### Search among crystals of space group P3m1 for a set effective electron mass

This entry records a search among 11 crystals of space group P3m1 for one with an effective electron mass of 0.275 mₑ, within 0.020 mₑ. Candidates are calculated one after another with PBEsol, using GPAW.

Each candidate's band gap is already known from earlier work and is given in the table below.

| candidate | band gap (eV) |
|---|---|
| AlBSbP | 0.6 |
| MgZnPbS3 | 0.6 |
| Mg3Te2Se | 1.8 |
| ZrGeC2 | 1.1 |
| Si3CO8 | 5.1 |
| Al7InN8 | 1.4 |
| LiAgB2H8 | 3.5 |
| CsKHfF6 | 7.2 |
| MgZn2S3 | 2.3 |
| YAlO3 | 2.9 |
| La2LuYO6 | 4.0 |

Earlier results for crystals of space group P3m1 show that those with a larger band gap mostly have a larger effective electron mass, which guides the choice of candidate. First, ZrGeC2 is calculated: 0.516 mₑ. The result exceeds the target, so a crystal with a smaller band gap is needed. AlBSbP, with 0.6 eV, gives 0.262 mₑ. AlBSbP meets the target with 0.262 mₑ, after two runs.